I am searching for the pressure that brings the minimum direct gap of Al3GaSb4 (P-43m) to 0.63 eV, within 0.01 eV. Each run is an LDA (VWN) calculation in FLEUR MaX-R8.1. The crystal structures had been relaxed with PBE before these calculations. The settings open to me are 0, 1.5, 3 and 6 GPa, and nothing else.

Starting at 0 GPa, I get 0.46 eV.

My starting point was already at the end of the range, and the result there was too low. That leaves only one direction to go, so the next run was 1.5 GPa, which gave 0.57 eV.

The linear estimate from the last two runs is about 2.3 GPa. I used 3 GPa, the closest setting, and got 0.63 eV.

That matches 0.63 eV within tolerance. Done.